The aim here is to find the strain along [001] under uniaxial stress at which the density of ZnBeHg2 (P2_1) reaches 11.15 g/cm³ within 0.01 g/cm³, using PBEsol calculations in VASP 6.6.1. Runs are available at -1.5, -1, -0.5 and 0 % and at no other settings, which means the setting in question can only be one of these.

At 0 %, the first value obtained is 11.12 g/cm³. It is known that stretching a crystal usually lowers its density. With the current value too low, this pointed the search toward -0.5 %, and the run there gave 11.15 g/cm³. The result is within the tolerance of the target, which concludes the search.